**Adjusting thickness of a film with (110) faces to reach a specified density of states near the Fermi level in Mo (bcc)**

Which thickness of a film with (110) faces gives Mo (bcc) a density of states near the Fermi level of 0.832 states/eV per atom, to within 0.004 states/eV per atom? This is determined by calculations with PBE in GPAW 26.7.0. Runs are possible at 6.7, 8.9, 11.2 and 13.4 Å only.

Run 1, at 8.9 Å: 0.980 states/eV per atom. Since one run cannot show the direction, and the value is above the target, the next run is at 13.4 Å. It yields 0.835 states/eV per atom. This matches the target within tolerance. Two runs in total.